### Biaxial strain in the (001) plane required for a target mean nearest-neighbour distance in CuSiP2 (I-42d)

Search over biaxial strain in the (001) plane for CuSiP2 (I-42d). Goal: mean nearest-neighbour distance 2.294 Å ± 0.001 Å. Each run uses PBE in GPAW. The available settings are limited to -1.2, 0, +1.2 and +2.4 %.

The first run, at 0 %, gives 2.280 Å. The value is too low. Since stretching a crystal usually moves its atoms apart, the next setting is +1.2 %, which gives 2.287 Å.

A straight line through the last two runs reaches the target at about +2.4 %. The nearest available setting, +2.4 %, gives 2.294 Å. This is within tolerance. The search ends.